Matching a target density of states near the Fermi level within crystals of space group R3m

Which of 8 crystals of space group R3m reaches a density of states near the Fermi level of 0.124 states/eV per atom? A deviation of up to 0.030 states/eV per atom is accepted. The candidates are calculated one after the other, using r2SCAN+rVV10 in VASP. The calculations used structures relaxed earlier with r2SCAN+D3(BJ). The mean atomic mass is available for all candidates. The table shows it.

```
candidate   mean atomic mass (u)
AlBiSb2Te6                 124.5
GaSbTe2Se                  105.1
TaSe2                      113.0
TaTeS                      113.5
NbTeS                       84.2
GaBiSb2Te6                 128.8
In3SbTe6                   123.2
TaSeS                       97.3
```

For crystals of space group R3m, earlier results link the mean atomic mass to the density of states near the Fermi level. A higher mean atomic mass mostly means a lower density of states near the Fermi level. Candidates are chosen accordingly.

The first candidate is TaSeS. Its density of states near the Fermi level comes out as 0.745 states/eV per atom.

Since the value is too high, In3SbTe6 follows. Its mean atomic mass of 123.2 u is higher. The calculation gives 0.204 states/eV per atom.

The target should lie near a mean atomic mass of 127.0 u, by a straight line through the last two results. GaBiSb2Te6 has 128.8 u, the nearest value left. The calculation gives 0.122 states/eV per atom.

This is the crystal looked for. The search concludes.